Selecting among single layers by their minimum direct gap

The question addressed here is which of 14 single layers reaches a minimum direct gap of 8.6 eV, allowing a deviation of 0.1 eV. Candidates were calculated singly with r2SCAN+SOC in the unnamed plane-wave code. Earlier calculations provide the mean nearest-neighbour distance for every candidate, as given in the following table.

```
candidate  mean nearest-neighbour distance (Å)
PtS2                                    2.3897
SiF4                                    1.6575
Sn2AsPCl2                               2.4055
Sn2SbPCl2                               2.4367
ZrHfSnSe6                               2.6897
Sn2BiPCl2                               2.4518
WTe2                                    2.7281
GaInSe2                                 2.5614
WMoSe4                                  2.5300
Cu2SO4                                  1.5864
WS2                                     2.4088
NbReS4                                  2.4024
Bi2Te3                                  3.1148
TiS2                                    2.4237
```

In earlier results for single layers, crystals with a larger mean nearest-neighbour distance have mostly shown a smaller minimum direct gap. This observation is used to choose among the candidates.

Starting with Sn2SbPCl2, the result is 1.0 eV. As the result falls short of the target, the search moves to a smaller mean nearest-neighbour distance. The next candidate, SiF4 (1.6575 Å), yields 8.6 eV. Since the value is within the tolerance, this crystal is identified as the one sought, and no further candidates need to be examined.